# Search over pressure for a target density of Ga2In6Te7S (Amm2)

For Ga2In6Te7S (Amm2), I searched for the pressure that brings the density to 6.24 g/cm³ ± 0.04 g/cm³. All runs used PET-OMat-S in UPET 0.3.1. Only the settings 0, 1, 2 and 3 GPa are open to me for calculations.

At 0 GPa, the first result was 5.73 g/cm³. The last value was too low. Because pressure raises the density, I chose 2 GPa for the next run, and it gave 6.24 g/cm³. The result lies within the tolerance of the target, so no further runs are needed.